# Finding the strain along [100] under uniaxial stress that gives CdHgS2 (Cm) the wanted uniaxial stress

We want to know at what strain along [100] under uniaxial stress the uniaxial stress of CdHgS2 (Cm) comes to 0.227 GPa, give or take 0.040 GPa. To find out, we run PET-MAD-S 1.6 in UPET. The available settings are -1, -0.5, +0.5 and +1 %. Nothing in between can be computed.

We start at −1 % and get −0.363 GPa. It helps to remember that more stretching needs more tensile stress. Our value is too low, so −0.5 % is the next setting on the right side, and it gives −0.163 GPa. A linear estimate from the last two runs points to about +0.48 %. We take +0.5 %, the closest available setting, and get 0.254 GPa. The result lies within the tolerance, which completes the search.